### A search among crystals that contain aluminium for a given estimated Vickers hardness

Among 12 crystals that contain aluminium, a crystal is sought whose estimated Vickers hardness is 4.4 GPa, to within 0.3 GPa. For this purpose the estimated Vickers hardness is calculated candidate by candidate with r2SCAN using VASP.

The table below lists the volume per atom of the candidates, as obtained in earlier calculations.

```
candidate  structure  volume per atom (Å³)
AlSb            Pa-3                  27.1
Al3InN4        P-43m                  11.6
Al3AsP2         Imm2                  21.2
AlB2As3         Imm2                  16.5
Al3SbAsP          Cm                  24.1
AlIn2As3        P3m1                  26.5
AlGaInSb3       P3m1                  31.2
Al3InP4        P-43m                  21.7
GaAlAs2        P-4m2                  22.8
AlInAsP         P3m1                  24.2
Al3GaSb4       P-43m                  29.4
AlB3As4         Amm2                  16.0
```

Among crystals that contain aluminium, earlier results indicate that the estimated Vickers hardness is mostly lower where the volume per atom is larger. The candidates are selected with this in mind. The search begins with AlB2As3, and its estimated Vickers hardness is found to be 12.8 GPa. The value is too high. The next candidate is therefore Al3GaSb4, whose volume per atom is larger, at 29.4 Å³, and for which 4.9 GPa is obtained. From a straight line through the two most recent results, a volume per atom of about 30.2 Å³ is expected to meet the target. The next candidate is AlGaInSb3, whose volume per atom of 31.2 Å³ comes closest, and the result is 4.3 GPa. This crystal is therefore the one that was sought, and the search ends.